## Tuning the volume per atom of ZnS (zinc blende) by strain along [110] under uniaxial stress

The target is a volume per atom of 19.652 Å³ for ZnS (zinc blende), within 0.005 Å³. We calculate with Stillinger-Weber in LAMMPS to locate the strain along [110] under uniaxial stress that gives it. Runs are available at -2.4, -1.6, -0.8 and 0 % and at no other setting.

The first run, at −0.8 %, gives 19.710 Å³. With the value too high, the study turns to the side that the physics favours, because stretching a crystal usually gives it more volume. It runs −1.6 % and obtains 19.677 Å³. A straight line through the two latest points meets the target near −2.21 %. At −2.4 %, the closest available setting, we obtain 19.651 Å³. This falls inside the tolerance, and no further run is needed.